# Which share of P replaced by Sb brings the density of In3AsP2 (P3m1) to a set value?

You vary the share of P replaced by Sb for In3AsP2 (P3m1) until its density comes to 5.280 g/cm³ within 0.030 g/cm³. The calculations run in VASP with PBE. You can run the calculation only at 0, 25, 50, 75 and 100 %.

A first calculation at 25 % gives 5.013 g/cm³.

The result falls short of the target. A second run at 0 % shows the direction and gives 4.846 g/cm³.

A straight line through the two latest points meets the target at roughly 65 %. At 75 %, the nearest setting, the result is 5.266 g/cm³.

That meets the target within the tolerance. The search ends here, after three runs.